To find a crystal among 8 films with (100) faces whose work function is 4.7 eV, within 0.1 eV, we run PBEsol calculations in VASP for one candidate at a time.

The following table gives the mean nearest-neighbour distance of the candidates, as found in earlier calculations.

```
candidate        crystal structure                    film  mean nearest-neighbour distance (Å)
In3Ag2(100)                      –  8 Å, Ag at the surface                               2.7945
NaMnSb(100)                 P4/nmm                  10.8 Å                               2.7899
Nb3Al8(100)                   C2/m                   9.2 Å                               2.6913
TaNbAsP(100)                  Imm2                   5.0 Å                               2.4743
PdPtSi(100)                  I-4m2                   6.1 Å                               2.4017
FeNi(100)                     Pmmn                   7.5 Å                               2.3884
NiCuAgSn(100)               Pmn2_1                   4.3 Å                               2.5315
ZnNiAs2Te2(100)             Pmn2_1                   8.7 Å                               2.4309
```

The choice is guided by a trend seen in earlier results for films with (100) faces: a larger mean nearest-neighbour distance mostly comes with a smaller work function.

For PdPtSi(100), the first candidate, the result is 5.0 eV. Being above the target, this points to a larger mean nearest-neighbour distance, so we try NiCuAgSn(100) at 2.5315 Å. It yields 4.4 eV. From a linear estimate based on the last two candidates, a mean nearest-neighbour distance of about 2.4666 Å should meet the target. The nearest remaining crystal is TaNbAsP(100), with 2.4743 Å, and its result is 4.7 eV. This crystal is the one we were looking for, found after three runs.